The density of CrPCl (P-6m2) as a function of pressure

The question here is which pressure gives CrPCl (P-6m2) a density of 3.60 g/cm³, within 0.02 g/cm³, and we settled it with rev-vdW-DF2 calculations in VASP. Calculations are available only at 0, 2, 4 and 6 GPa, so the answer is limited to these settings.

A first calculation at 0 GPa yields 3.26 g/cm³. Given that pressure raises the density, a value that is too low points toward 4 GPa, and the run there gave 3.61 g/cm³. The result falls within the tolerance, so no further runs are needed. In total the search took two runs.